Using PBEsol in FLEUR, we look for the biaxial strain in its plane at which SnSe (single layer) reaches a minimum direct gap of 0.815 eV, allowing a deviation of 0.020 eV. The atomic positions and cell shapes had already been relaxed with PBE before the present calculations. Runs exist for -2, -1, 0, +1 and +2 % and for no other settings, so the question has to be answered on this grid.

Our first run is at 0 %. It gives 0.970 eV. Too high, then. To learn which way to go, a second run is made at -2 %, and it gives 0.817 eV. This is within the tolerance of the target, so the search ends here.